We sought the share of Al replaced by Ga at which the band gap of LiAlO2 (P4_12_12) reaches 3.73 eV, within 0.07 eV, using LDA calculations in GPAW. The geometries were taken from earlier relaxations performed with PBE. Runs can be carried out only at 0, 25, 50, 75 and 100 %, with no intermediate settings.

A first calculation at 75 % gives a value of 3.36 eV.

This is too low, and since a single run does not show which direction to take, a second run was made at 50 %, giving 3.72 eV.

With this result inside the tolerance, the search stops, having taken two runs in total.